Finding the biaxial strain in the (001) plane at which KSbS2 (C2/c) reaches a target minimum direct gap

This section seeks the biaxial strain in the (001) plane that brings the minimum direct gap of KSbS2 (C2/c) to 1.94 eV, within 0.01 eV. The calculations are done with r2SCAN in VASP. Only the settings -0.75, 0, +0.75 and +1.5 % were available for the runs.

With -0.75 % as the first setting, the result is 1.85 eV.

Because the opening run already used the outermost setting and came out too low, the search could move in one direction only. The next run used +0.75 %, with the result 1.92 eV.

Drawing a straight line through the last two results puts the target at about +1.18 %, so the next run is at +1.5 %, the nearest setting available. It gives 1.94 eV.

With this value inside the tolerance, the search is complete after three runs.